This entry determines, by calculations with PBEsol in Quantum ESPRESSO, the strain along [1-100] under uniaxial stress that brings the transverse strain of Ca3AsPO8 (R3m) to -0.466 % within 0.060 %. Only the settings -2.4, -1.2, +1.2 and +2.4 % may be used for the runs.

A first run at -1.2 % gives 0.402 %.

The last value was too high, and a crystal that is stretched in one direction usually shrinks across it. Accordingly, +2.4 % is tried next and yields -0.447 %. This falls within the tolerance of the target, so the search ends.